This section determines which share of Al replaced by In brings the lattice parameter a of AlN (rock salt) to 4.46 Å within 0.03 Å, using PBE in VASP 6.6.1. Calculations are available only at 0, 25, 50, 75 and 100 %.

At 75 %, the starting point, the value is 4.59 Å. The value exceeds the target, but one run alone does not reveal the direction to go. A second run at 50 % gives 4.45 Å. The value falls within the tolerance, which ends the search after two runs.